**A target density among crystals of space group F-43m that contain selenium**

We look for a crystal among 14 crystals of space group F-43m that contain selenium whose density is 6.8 g/cm³, to within 0.2 g/cm³. Candidates are calculated one by one with PBE in VASP 6.6.1.

The following table lists the known mean atomic mass of each candidate.

```
candidate	mean atomic mass (u)
YNbSe4	82.9
Ca2Se	53.0
Mg2Se	42.5
Cd2Se	101.3
MgSeS4	38.6
TaPtSe4	115.3
Be3Se4	49.0
BeSe5	67.3
HfNbSe4	97.9
Be2Se	32.3
MgSb4Se	98.4
In4PtSe	122.2
ZrPdSe4	85.6
NbSnSe4	87.9
```

The choice is guided by what earlier results show for crystals of space group F-43m that contain selenium: where the mean atomic mass is higher, the density is mostly higher as well.

The first candidate is Mg2Se, whose density comes out at 2.8 g/cm³. Since the value falls short of the target, HfNbSe4 was taken next because of its higher mean atomic mass of 97.9 u. The result is 8.1 g/cm³. From a linear estimate based on the last two results, the target should lie at a mean atomic mass of roughly 84.3 u. We take ZrPdSe4, whose mean atomic mass of 85.6 u is nearest, and get 6.9 g/cm³. The search therefore ends with this crystal.